I searched 10 crystals that contain mercury for one with a maximum zone-centre phonon frequency without LO shift of 257.96 cm⁻¹, allowing 10.00 cm⁻¹ either way. The maximum zone-centre phonon frequency without LO shift of each candidate came from a separate PET-OMat-S calculation in UPET 0.3.1. Here is the bulk modulus of each candidate, taken from earlier calculations:

```
candidate   structure  bulk modulus (GPa)
CaHg        CsCl type                  34
MgHgS2         P4/mmm                  69
HgSnTeS        P4/mmm                  45
Be3HgTe2S2       P3m1                  59
Ac4MgHgGe2       R-3m                  42
NaAlHg2S4       I-42m                  45
CaHgSn2        P4/mmm                  41
Cd5HgTe5S          Cm                  36
Mg3Hg3As2P        P-6                  51
Hg5SeS4         I-4m2                  47
```

For crystals that contain mercury, earlier results suggest a trend: the bulk modulus and the maximum zone-centre phonon frequency without LO shift tend to rise together, so those with a higher bulk modulus mostly have a higher maximum zone-centre phonon frequency without LO shift. This guides which one to pick.

The first candidate is Cd5HgTe5S, and its maximum zone-centre phonon frequency without LO shift comes out at 227.37 cm⁻¹. The value is too low. Going to a higher bulk modulus leads to CaHgSn2 at 41 GPa, which gives 174.67 cm⁻¹. Against expectation, the result for CaHgSn2 is further from the target. The bulk modulus is evidently not the whole story, so the search continues. Since the value falls short, the next candidate is Hg5SeS4, whose bulk modulus of 47 GPa is higher. The result is 246.74 cm⁻¹. This is less than the target, which points toward a higher bulk modulus. Mg3Hg3As2P, with 51 GPa, gives 261.28 cm⁻¹. At 261.28 cm⁻¹, the result for Mg3Hg3As2P is within the tolerance, and the search stops after four runs.